Target mean nearest-neighbour distance for Ta2B (I4/mcm) and the share of B replaced by C that gets there

Aim: find the share of B replaced by C at which Ta2B (I4/mcm) has a mean nearest-neighbour distance of 2.410 Å, within 0.003 Å. The runs use r2SCAN in the unnamed plane-wave code. The set-up allows 0, 25, 50, 75 and 100 % only, so any answer has to come from one of these.

At 100 % the calculation returns 2.405 Å. As the opening run used the end-most setting and the result was too low, the search can only go one way from here. 50 % gave 2.441 Å. Since the results at 50 % and 100 % bracket the target, we try 75 %, which lies between them, and get 2.412 Å. That is near enough to 2.410 Å. Search finished after three runs.